To find the pressure that gives In3SbAsN (P3m1) a volume per atom of 25.15 Å³ (within 0.03 Å³), I ran the unnamed code with r2SCAN at several settings. Keep in mind that the settings are limited to 0, 0.5, 1 and 1.5 GPa.

I began with a run at 0 GPa. It came out at 25.78 Å³. We are too high at this point. It is known that pressure lowers the volume per atom. That points to 1 GPa, which gives 25.36 Å³. Drawing a straight line through the last two points gives about 1.50 GPa. The closest I could run was 1.5 GPa, which gave 25.16 Å³. This lies within the tolerance of the target. The search took three runs.